**Setting the band gap of Al3AsP2 (P3m1) by varying the shear strain between [11-20] and [1-100]**

At which shear strain between [11-20] and [1-100] does the band gap of Al3AsP2 (P3m1) reach 1.188 eV, within 0.010 eV? Calculations with PBEsol in GPAW answer this. Runs can only be done at 0, +1.12, +2.25 and +3.38 %. Nothing in between is available.

The first run, at 0 %, gives 1.221 eV. With the first run at an extreme setting giving too high a value, there was only one way to go, and +1.12 % was run next, giving 1.157 eV. Between the neighbouring settings 0 % and +1.12 % the result passes 1.188 eV, yet neither lands within the tolerance. +1.12 % is nearer, at 1.157 eV. By straight-line interpolation, the target would be reached at about +0.6 %.